# Matching the effective electron mass of ZrHfO4 (Pmmn) to a target by changing the biaxial strain in the (001) plane

We search for the biaxial strain in the (001) plane that brings the effective electron mass of ZrHfO4 (Pmmn) to 0.862 mₑ ± 0.006 mₑ. All runs use PBEsol in VASP. Calculations can be done at -2, -1, 0, +1 and +2 % only.

First run: 0 %, giving 0.889 mₑ. Too high. A second run at -1 % is needed to see the trend. It gives 0.922 mₑ. From a straight line through the last two points, the target lies at about +0.8 %. The run at +1 % gives 0.861 mₑ. The target is met within the tolerance, and the search is complete.